### Screening crystals that contain cadmium for a chosen entropy at 298 K

The task: among 11 crystals that contain cadmium, find one with an entropy at 298 K of 29.80 J/(K·mol of atoms), give or take 0.50 J/(K·mol of atoms). Each candidate is calculated separately with PET-OMAD-S, using UPET 0.3.1. The table below gives the mean atomic mass of each candidate, which is known beforehand.

```
candidate,structure,mean atomic mass (u)
ZnCd2HgS4,P-4m2,77.4
ZnCdSe2,R3m,83.9
LiCdP,half-Heusler,50.1
CdPb2Se3,P-3m1,127.3
CdZnS2,R3m,60.5
Cd4TeS3,P-43m,84.2
ZnCd2HgSe4,P-4m2,100.8
CaCd,CsCl type,76.2
Cd3SnSe4,P4/mmm,96.5
CdS,zinc blende,72.2
Cd2SeS,P-4m2,84.0
```

Among crystals that contain cadmium, a higher mean atomic mass has mostly gone with a higher entropy at 298 K in earlier results, which tells us where to look.

First up is ZnCd2HgSe4, with a result of 43.46 J/(K·mol of atoms). Too high a result points to a lower mean atomic mass, and LiCdP, at 50.1 u, is calculated next, yielding 29.75 J/(K·mol of atoms). So this crystal is the one we were looking for.